What share of Se replaced by S brings the density of Bi4TeSe5 (C2/m) to a target value

To find the share of Se replaced by S at which the density of Bi4TeSe5 (C2/m) comes to 7.10 g/cm³ (within 0.04 g/cm³), I ran PET-OMat-S+D3(BJ) calculations in UPET. The available runs are at 0, 40, 60, 80 and 100 %, and computing at any other setting was not possible.

First try: 100 %, which gives 6.92 g/cm³. With the first run at the end of the range already too low, the search could only move one way. Running 60 % gave 7.27 g/cm³. A straight line through the last two runs reaches the target at about 79 %. The nearest available setting is 80 %, which gives 7.08 g/cm³. That is within tolerance of the target, so the search stops here.